The strain along [001] under uniaxial stress at which the minimum direct gap of Ba2HfTiO6 (Amm2) reaches 5.491 eV, within 0.009 eV, was sought by calculations at the PBE0 level with VASP. Structural relaxation had been performed with PBE before the calculations reported here. The accessible settings are restricted to -2.4, -1.2, 0, +1.2 and +2.4 %, and no runs are possible at any other value.

At 0 %, a value of 5.420 eV was obtained in the first run. The first value lies below the target. To establish which way to proceed, a second run was carried out at −1.2 %. The result was 5.348 eV. According to a straight line through the last two runs, the target lies at about +1.2 %. The closest setting available, +1.2 %, gave 5.496 eV. The tolerance is met, and the search is concluded with three runs in total.

The following table lists every run in the sequence in which it was carried out.

```
strain (%),minimum direct gap (eV)
0,5.420
-1.2,5.348
1.2,5.496
```